Our task is to find, among 15 crystals of space group R3m, a crystal with a maximum zone-centre phonon frequency without LO shift of 647.2 cm⁻¹, within 20.0 cm⁻¹. Each candidate gets its own MACE-MPA-0 calculation in MACE.

The table below collects the bulk modulus of each candidate, as earlier calculations give it.

\begin{tabular}{lr}
\hline
candidate & bulk modulus (GPa) \\
\hline
Mn2Hg2SeS3 & 43 \\
Y2Pt2SbAs & 105 \\
Mg4HgSe2S3 & 50 \\
AlGa4P2N3 & 102 \\
AlB3P2N2 & 178 \\
ZrTaSiN & 129 \\
AlInBiP & 53 \\
ZnRuAs2 & 64 \\
NbVBC & 280 \\
InTlP2 & 64 \\
YScIn2N4 & 161 \\
InBAsN & 71 \\
Al2CoCu & 124 \\
Mg3Cd2Se2S3 & 48 \\
Cu2BiCl & 47 \\
\hline
\end{tabular}

Among crystals of space group R3m, a higher bulk modulus mostly goes with a higher maximum zone-centre phonon frequency without LO shift, judging by earlier results. That guides our choice here.

We begin with Y2Pt2SbAs and get 177.6 cm⁻¹. Since we're below the target, we try NbVBC, with its higher bulk modulus of 280 GPa. It gives 637.0 cm⁻¹. That is the one we want, so we stop the search after two runs.